Among 9 point defects in crystals that contain hydrogen, which has a defect formation energy of 6.40 eV? We accept a deviation of 0.20 eV. The defect formation energy comes from PBE calculations in Quantum ESPRESSO, one candidate at a time.

We already know the maximum shifts of a host atom from earlier calculations. They are:

```
candidate  crystal structure                                      defect  max. shift of a host atom (Å)
ScHF2                 P4/mmm           Cu interstitial, cell of 33 atoms                           0.56
CsH                CsCl type           Cs interstitial, cell of 33 atoms                           1.06
ScHO2                   Pnma                Sc vacancy, cell of 31 atoms                           0.75
InHF2                 P4/mmm                 F vacancy, cell of 31 atoms                           0.35
LiFePHO5                 P-1   O vacancy (site 1 of 5), cell of 35 atoms                           1.23
NaHO                  P2_1/m            O interstitial, cell of 25 atoms                           0.30
Zr4H7O                 P-43m           Zr interstitial, cell of 25 atoms                           0.96
ZrTiH2                 P-4m2  H vacancy (next to 4 Ti), cell of 31 atoms                           0.09
FeH4Cl2O2               C2/m                 H vacancy, cell of 35 atoms                           0.27
```

Among point defects in crystals that contain hydrogen, those with a larger maximum shift of a host atom mostly have a higher defect formation energy, according to earlier results. The search follows this.

The H vacancy in ZrTiH2 is tried first. Its defect formation energy is 0.95 eV. That is too low. So we take a crystal with a larger maximum shift of a host atom: the Cu interstitial in ScHF2, at 0.56 Å. It gives 2.11 eV. This lies below the target. We move to a larger maximum shift of a host atom and pick the Zr interstitial in Zr4H7O (0.96 Å). It gives 6.44 eV. That matches the target of 6.40 eV. The search ends here.